# A crystal with a set Young's modulus, sought among crystals of space group Pmn2_1

Which of 12 crystals of space group Pmn2_1 has a Young's modulus of 46.95 GPa, to within 10.00 GPa? To answer this, the Young's modulus is calculated for one candidate at a time, with PBEsol in the unnamed plane-wave code.

Previous calculations provide the volume per atom of each candidate, and the table below gathers them together.

| candidate | volume per atom (Å³) |
|---|---|
| CsRbPb2I6 | 42.81 |
| CaMgO2 | 13.53 |
| AuSnSb | 25.29 |
| IrGeP | 15.69 |
| LiBiPCl | 22.88 |
| Al2SbAs | 25.83 |
| In2TeS | 27.45 |
| CsRbPb2Cl6 | 31.43 |
| CaSO4 | 12.76 |
| CsRbPb2Br6 | 35.67 |
| SiCN2 | 8.93 |
| OsTeSe | 20.47 |

Since earlier results for crystals of space group Pmn2_1 show the Young's modulus mostly to be lower when the volume per atom is larger, the candidates are chosen with this in mind. For the first candidate, CsRbPb2Cl6, the Young's modulus comes out at 20.68 GPa. Since the value falls short of the target, the next candidate should have a smaller volume per atom. This is In2TeS, at 27.45 Å³, which yields 43.12 GPa. The result fits the target, so this is the crystal in question. In all, two runs were made.